**Finding the share of Se replaced by P that gives LaSe (rock salt) a chosen longitudinal speed of sound**

At which share of Se replaced by P does the longitudinal speed of sound of LaSe (rock salt) reach 5.137 km/s, within 0.040 km/s? This section answers the question with PBEsol calculations in VASP. The runs can only be made at the following settings: 0, 25, 50, 75 and 100 %.

The search begins with a run at 75 %, which gives 5.023 km/s. The result lies too low. One point alone does not show the trend, so we add a run at 25 %, which yields 4.612 km/s. A straight line through the last two runs reaches the target at about 89 %. The nearest available setting is 100 %, which gives 5.128 km/s. With this result close enough to 5.137 km/s, the search ends after three runs.